We search 16 crystals of four elements for one with a minimum direct gap of 1.6 eV to within 0.2 eV. Candidates are calculated one after another using WC in ABINIT. Relaxation of the crystal structures had been carried out earlier, with r2SCAN. The mean atomic mass of each candidate is already known and is listed below.

```
candidate,structure,mean atomic mass (u)
AlCuSeS,Pmm2,50
Na3ScCl4F2,I4/mmm,29
Al2InAsP2,Imm2,51
MgSiP2O8,Amm2,20
Y2ScIn3N6,C2,54
Li2TaNbO6,Fm-3m,38
YAgTeS,Pmm2,89
Al2InSbP2,Imm2,59
Al5GaAs3P3,P3m1,44
ZrZnCu2Se4,I-42m,75
ZnCdSi2O6,R3,33
K2ScBO4,F-43m,25
AlGa2In3P6,Pm,58
AlInCdTe4,I-4,109
Rb2KInF6,Fm-3m,44
MgCdSeS,Pmm2,62
```

Earlier results for crystals of four elements show a tendency for the minimum direct gap to be smaller when the mean atomic mass is higher. This is used to guide the selection. A first calculation for AlGa2In3P6 yields 1.0 eV. This is too low, so a crystal with a lower mean atomic mass comes next: Al2InAsP2, whose mean atomic mass is 51 u. It gives 1.1 eV. The value falls short of the target, so we turn to a lower mean atomic mass and calculate Al5GaAs3P3 (44 u), which yields 1.5 eV. This crystal is therefore the one that was sought, and the search ends after three runs.